# Tuning the volume per atom of NiPt (WC type) through the strain along [0001] under uniaxial stress

The volume per atom of NiPt (WC type) is to be brought to 13.41 Å³, within 0.01 Å³, by choosing the strain along [0001] under uniaxial stress. Calculations use r2SCAN in VASP. Only the settings 0, +1.2, +2.4 and +3.6 % are available for calculation.

The first run, at 0 %, gives 13.34 Å³.

The search has so far given a value that is too low. We used the fact that stretching a crystal usually gives it more volume to choose the next setting. That setting is +1.2 %. The result is 13.41 Å³.

This result matches the target of 13.41 Å³ within the tolerance. The search ends here, after two runs.